Target: an effective electron mass of 0.332 mₑ, within 0.020 mₑ. Candidates: 14 crystals of three elements. Method: vdW-DF-C09 in SIESTA, one candidate per run. The minimum direct gap of the candidates, from earlier calculations, is listed below.

```
candidate,structure,minimum direct gap (eV)
Hf2GeO6,C222,4.50
Mo2Te3Se,Pmn2_1,0.81
Sr2ZnN2,I4/mmm,0.69
Cd2SeS,P3m1,0.68
Mg3ZnO4,C2/m,3.65
Sc2Zn2S5,P-3m1,1.80
Ga5As2P3,R3m,0.87
Ge3Sn3N8,R3,0.82
PbZrO3,cubic perovskite,2.37
Sn4Se3S,Pm,0.56
ScGaO3,R3c,3.72
Ge4Se3S,Pm,0.92
TiZnO3,I4/mcm,1.62
CaSiF6,Fm-3m,7.35
```

Earlier results for crystals of three elements show that a larger minimum direct gap mostly goes with a larger effective electron mass. This guides the choice. For Mo2Te3Se, the first candidate, the effective electron mass is 0.510 mₑ. Since the value is too high, we try Sn4Se3S. Its minimum direct gap of 0.56 eV is smaller. The result is 0.136 mₑ. Since this is too low, a crystal with a larger minimum direct gap is taken next: Sr2ZnN2, with a minimum direct gap of 0.69 eV, which gives 0.328 mₑ. This crystal matches the target of 0.332 mₑ. No further candidates are needed.